This section identifies which of 10 crystals that contain sulfur reaches a volume per atom of 29.0 Å³ to within 0.4 Å³. Each candidate is calculated in turn with r2SCAN+D3(BJ) in the unnamed plane-wave code. For each candidate, the mean atomic mass is available in advance, as listed below.

```
candidate         mean atomic mass (u)
Bi4Te2SeS3 (Pm)                 126.63
InBiS3 (R3m)                     84.00
ZrTiSe2S2 (P3m1)                 60.19
ReSeS (P-6m2)                    99.08
ZrHfS4 (C2/m)                    66.33
In2Bi2Te3S3 (Pm)                112.66
LaBiS2O (P4/nmm)                 85.60
Hf2SeS3 (P-3m1)                  88.69
Al2In2S5O (C2)                   45.99
Si4Se7S (P3m1)                   58.10
```

For crystals that contain sulfur, earlier results indicate that the volume per atom is mostly larger where the mean atomic mass is higher. This trend guides the search.

1. The first candidate is ReSeS, with a calculated volume per atom of 19.1 Å³.
2. Being below the target, the result calls for a higher mean atomic mass. The next candidate, Bi4Te2SeS3 at 126.63 u, gives 29.4 Å³.

This crystal meets the target, and no further candidates are examined.